# Which pressure gives AgCNO (Cmcm) the density we want?

The goal is to find the pressure that brings the density of AgCNO (Cmcm) to 4.6 g/cm³, with a tolerance of 0.1 g/cm³. Each run is an r2SCAN+D3(BJ) calculation in VASP 6.6.1. The available runs cover 0, 2, 4, 6 and 8 GPa, and no other settings.

We start at 0 GPa and get 4.3 g/cm³.
So far the value is too low. Since pressure raises the density, the next run uses 4 GPa, which gives 4.9 g/cm³.
A straight line through the last two runs reaches the target at about 2.0 GPa. The nearest available setting is 2 GPa, which gives 4.6 g/cm³.
That is close enough to the target of 4.6 g/cm³, and we stop after three runs.